Which of the films with (11-20) faces meets a target surface energy

Which of 13 films with (11-20) faces has a surface energy of 3.04 J/m², within 0.10 J/m²? The surface energy is calculated with PBEsol in VASP, one candidate at a time.

From earlier calculations, the candidates have the following mean nearest-neighbour distances:

```
candidate         crystal structure    film  mean nearest-neighbour distance (Å)
PtRu(11-20)                 WC type   4.1 Å                                2.486
CoAg(11-20)                 WC type   5.3 Å                                2.401
Mg3ZnS4(11-20)                 R-3m   5.5 Å                                2.474
NbSi3C4(11-20)                  R3m   6.3 Å                                1.844
CdSiCS(11-20)                  P3m1   5.0 Å                                2.014
TiVCN(11-20)                    R3m   8.8 Å                                1.986
MgCdSe2(11-20)                 R-3m   5.9 Å                                2.696
Al4GaP5(11-20)                  R3m   7.7 Å                                2.334
LiSbTe2(11-20)                 R-3m   4.3 Å                                2.740
MgCd3Se3S(11-20)                R3m  10.6 Å                                2.537
VC(11-20)                   WC type   8.4 Å                                2.001
SnPbSeS(11-20)                  R3m   8.4 Å                                2.695
Hg2AsI(11-20)                   R3m   6.7 Å                                2.589
```

Within films with (11-20) faces, earlier results indicate that the surface energy is mostly lower where the mean nearest-neighbour distance is larger. This guides which candidate comes next.

For VC(11-20), the first candidate, the surface energy comes out as 2.81 J/m². Too low, so the search moves to a smaller mean nearest-neighbour distance and takes TiVCN(11-20) (1.986 Å), which yields 3.04 J/m². With this result, the crystal sought is found after two runs.